Goal: find among 8 crystals of space group Imm2 that contain titanium one with a volume per atom of 21.6 Å³ within 0.3 Å³. Candidates are calculated one after another using PET-MAD-S 1.6 in UPET. The mean atomic mass is already known for every candidate:

```
candidate,mean atomic mass (u)
Hf3Ti,145.83
Zr3HfTiN5,57.01
TiMo3N2,60.62
TiMoN2,42.96
HfTi4CN4,43.80
TiAg3,92.87
Ti3WCN,58.91
TiTaNbN3,60.62
```

Known trend for crystals of space group Imm2 that contain titanium: mean atomic mass and volume per atom mostly rise together. The choice of candidates follows this. First: HfTi4CN4. Result: 10.2 Å³. The result is below the target. Hf3Ti has a higher mean atomic mass (145.83 u) and is tried next. It gives 21.4 Å³. This is the crystal the search was for. The search ends.